Which of these 10 films that contain fluorine has an ionisation energy of 8.013 eV, within 0.100 eV? We find out by running PBE in VASP on one candidate at a time. Here is the mean nearest-neighbour distance for each candidate, taken from earlier calculations.

| candidate | crystal structure | film | mean nearest-neighbour distance (Å) |
|---|---|---|---|
| MgF2(100) | rutile | 7.0 Å | 1.956 |
| CaF2(111) | – | 13 Å, F at the surface | 2.381 |
| Si3F(111) | – | 10 Å, H-capped, F at the surface | 1.995 |
| Rb2SnF6(10-10) | P-3m1 | 21.4 Å | 2.223 |
| PbF2(111) | fluorite | 3.5 Å | 2.581 |
| CdF2(111) | fluorite | 19.0 Å | 2.379 |
| Cs2PdI2F4(100) | C2/m | 17.7 Å | 2.388 |
| RbAsF6(11-20) | R-3 | 3.9 Å | 1.921 |
| BaSrF4(11-20) | R-3m | 4.3 Å | 2.455 |
| K3Ag2F5(001) | – | 14 Å, Ag at the surface | 2.549 |

For films that contain fluorine, earlier results tell us something useful: when the mean nearest-neighbour distance is larger, the ionisation energy is mostly lower. So we let the mean nearest-neighbour distance steer the search.

We start with CdF2(111), and its ionisation energy comes out at 8.256 eV. The result is above the target, so we go for a larger mean nearest-neighbour distance. With BaSrF4(11-20), at 2.455 Å, we get 6.860 eV. The linear estimate from our last two results points to a mean nearest-neighbour distance of about 2.392 Å. We take Cs2PdI2F4(100), nearest at 2.388 Å, and get 5.687 eV. That goes against the rule of thumb: Cs2PdI2F4(100) takes us away from the target. Clearly mean nearest-neighbour distance isn't the whole story, so we continue. Since we're below the target, we try CaF2(111), with its smaller mean nearest-neighbour distance of 2.381 Å. It gives 8.049 eV. With 8.049 eV, CaF2(111) meets the target of 8.013 eV, and we stop.